# Identifying films that contain gold with a target surface energy

From a pool of 10 films that contain gold, one candidate at a time is calculated with EAM in LAMMPS 22 Jul 2025, with the goal of finding a surface energy of 1.332 J/m² to within 0.020 J/m². For each candidate, the mean nearest-neighbour distance is already available from earlier calculations and is reported below.

| candidate | crystal structure | film | mean nearest-neighbour distance (Å) |
|---|---|---|---|
| Cu2Au(11-20) | CdI2 type | 4.1 Å | 2.501 |
| Ni2Au(100) | C2/m | 19.6 Å | 2.559 |
| NiAu(110) | P4/mmm | 4.2 Å | 2.564 |
| Au3Pd(100) | C2/m | 9.4 Å | 2.774 |
| CuAu(010) | C2/m | 13.7 Å | 2.652 |
| AgAu(110) | P4/mmm | 8.2 Å | 2.775 |
| AuPt(110) | P4/mmm | 9.9 Å | 2.777 |
| AgAu2Pd(11-20) | P-6m2 | 5.8 Å | 2.698 |
| Au3Pd2(100) | C2/m | 12.1 Å | 2.739 |
| Au8Pt(001) | I4/mmm | 4.1 Å | 2.688 |

Among films that contain gold, previous calculations show that a larger mean nearest-neighbour distance generally accompanies a lower surface energy. The selection is informed by this correlation.

We begin with Au8Pt(001), for which the surface energy is 1.117 J/m².

As this falls short of the target, a crystal with a smaller mean nearest-neighbour distance is chosen next: NiAu(110), with 2.564 Å, which gives 1.322 J/m².

As this matches the target within the tolerance, the crystal sought has been found and the search terminates.